The search covers 9 crystals of space group Pm and looks for a mean nearest-neighbour distance of 2.95 Å within 0.03 Å. Each candidate is calculated in turn with PBE in VASP 6.6.1. Known mean atomic mass for all candidates:

```
candidate    mean atomic mass (u)
ZrHfNb2O8                   48.63
AlGaInBN4                   34.80
Si3Ge3N8                    29.59
CuAg11Sn4                  107.81
TiCo2PtSi4                  59.14
Ta3NbS10                    68.31
YAl3N4                      28.23
Si3Ge4Pb                    72.75
Ni2Pd2SiGe3                 72.03
```

Among crystals of space group Pm, earlier results show that a higher mean atomic mass mostly goes with a larger mean nearest-neighbour distance. This guides the choice of candidates. First, ZrHfNb2O8 is calculated. Its mean nearest-neighbour distance is 2.08 Å. The result lies below the target, so the search moves to a higher mean atomic mass. Si3Ge4Pb, at 72.75 u, gives 2.47 Å. The last two results give a linear estimate of about 102.44 u for the mean atomic mass, so CuAg11Sn4, at 107.81 u, is next. It gives 2.94 Å. The search stops here, since this crystal matches 2.95 Å.